Among 11 sheets that contain tin, one was sought whose minimum direct gap came to 1.641 eV, to within 0.100 eV. The candidates were calculated one by one with rev-vdW-DF2, using VASP 6.6.1.

The table below lists the mean nearest-neighbour distance of the candidates, taken from earlier calculations.

```
candidate            form  mean nearest-neighbour distance (Å)
PtSn2S6          2 layers                               2.4799
Hf2SnS6          2 layers                               2.5268
SnAsSe3      single layer                               2.5044
Ge3SnSe4     single layer                               2.5805
SnSO4        single layer                               1.6053
Hf4TiSnS12   single layer                               2.5089
CdSnCl4      single layer                               2.6984
SnBiSbS4         2 layers                               2.7856
SnSeS            5 layers                               2.6550
Sn2BiSb3Te8      2 layers                               3.0713
ZnSnSeS          3 layers                               2.5037
```

Earlier results for sheets that contain tin had shown that those with a larger mean nearest-neighbour distance mostly had a smaller minimum direct gap, and this guided the choice.

1. A first calculation, for SnSeS, gave a minimum direct gap of 0.596 eV.
2. Too low a value led to ZnSnSeS, whose mean nearest-neighbour distance of 2.5037 Å was smaller. The calculation gave 1.171 eV.
3. By a linear estimate through the last two results, the target lay at a mean nearest-neighbour distance of about 2.3800 Å. Of those not yet calculated, PtSn2S6, at 2.4799 Å, came closest. It gave 1.612 eV.

It was thus the crystal that had been looked for, with a result matching the target of 1.641 eV.